Among 13 films with (11-20) faces, one with an electron affinity of 4.6 eV is wanted, to within 0.1 eV. The electron affinity is obtained for each candidate in turn with PBEsol, using VASP.

For each candidate, the band gap is already known from previous calculations and is tabulated below.

```
candidate          crystal structure             film  band gap (eV)
In5As2P3(11-20)                  R3m            8.4 Å            1.1
GeTe(11-20)                      R3m           22.9 Å            0.4
AlIn2SbAs2(11-20)               P3m1            8.6 Å            1.0
ScZnAlO4(11-20)                  R3m            4.9 Å            2.4
Mg2ZnS3(11-20)                 P-3m1            9.1 Å            1.0
Ge2Sn(11-20)                   P-3m1  4.2 Å, H-capped            1.6
KMgAs(11-20)                  P6_3mc            4.5 Å            1.0
Ba2PCl(11-20)                   R-3m            4.6 Å            1.4
Sr2SO(11-20)                    R-3m            3.9 Å            2.4
Cd2AsCl(11-20)                  P3m1            6.6 Å            1.0
Ge3Sn(11-20)                     R3m  6.3 Å, H-capped            1.0
Al2SbAs(11-20)                   R3m            8.4 Å            0.8
Hg2TeSe(11-20)                  P3m1           11.2 Å            0.5
```

Among films with (11-20) faces, a larger band gap has mostly gone with a smaller electron affinity in earlier results, and the choice of candidates is guided by this.

Beginning with Al2SbAs(11-20), the result is 4.3 eV. That falls short, so the next candidate is Hg2TeSe(11-20), with a smaller band gap of 0.5 eV. The calculation gives 4.6 eV. This is the crystal sought, as its value is close enough to 4.6 eV.